So, for Fe3Ni3Pt (R3m), we're looking for the biaxial strain in the (0001) plane where the volume per atom comes out at 12.402 Å³, within 0.040 Å³. Each run is a PBE calculation in VASP. Before guessing, remember that the setting can only be -2.4, -1.2, 0, +1.2 and +2.4 %, because those are the runs we are able to do.

Our first run is at 0 %, and it returns 12.241 Å³. So far the result is too low. We know that stretching a crystal usually gives it more volume. That points us to +2.4 %, which comes out at 12.584 Å³. A linear estimate from the last two runs points to about +1.1 %. Taking the nearest available setting, +1.2 %, we get 12.420 Å³. That is within the tolerance, so we stop.